Which of 13 crystals that contain tin has a density of 5.774 g/cm³, within 0.200 g/cm³? Calculations in SIESTA 5.4.2 with revPBE answer this, one candidate after another. The mean atomic mass of all candidates is already available. It is listed below.

<table>
<tr><th>candidate</th><th>structure</th><th>mean atomic mass (u)</th></tr>
<tr><td>SnSiO4</td><td>F-43m</td><td>35.1</td></tr>
<tr><td>Si3SnO8</td><td>R3m</td><td>27.6</td></tr>
<tr><td>Si2Sn</td><td>P-3m1</td><td>58.3</td></tr>
<tr><td>Ti2SnPb3O9</td><td>Cmmm</td><td>65.3</td></tr>
<tr><td>Ni3CuAu2Sn6</td><td>P-3m1</td><td>112.2</td></tr>
<tr><td>SnSiO4</td><td>I-4</td><td>35.1</td></tr>
<tr><td>SnPbO3</td><td>R32</td><td>74.8</td></tr>
<tr><td>SrTiSnPbO6</td><td>F-43m</td><td>55.7</td></tr>
<tr><td>SiSn</td><td>wurtzite</td><td>73.4</td></tr>
<tr><td>TiSnPb2O6</td><td>Fm-3m</td><td>67.7</td></tr>
<tr><td>Si5Ge5SnC</td><td>Cm</td><td>52.9</td></tr>
<tr><td>GeSnSb4Se8</td><td>P2/m</td><td>93.6</td></tr>
<tr><td>Al2Ga2SnO8</td><td>C2/m</td><td>33.9</td></tr>
</table>

Earlier results for crystals that contain tin show a pattern. Those with a higher mean atomic mass mostly have a higher density. This guides our choice among them. The search begins with SnSiO4 (I-4), which gives 3.229 g/cm³. This is below the target. A higher mean atomic mass should help. Si2Sn has a mean atomic mass of 58.3 u, and its result is 3.786 g/cm³. The result is too low. The search moves to a higher mean atomic mass. The next candidate is SiSn, at 73.4 u. It yields 4.241 g/cm³. The value lies below the target. So the next candidate should have a higher mean atomic mass. We take GeSnSb4Se8, whose mean atomic mass is 93.6 u. The result is 5.747 g/cm³. This is within the tolerance of the target. This crystal is the one we were looking for.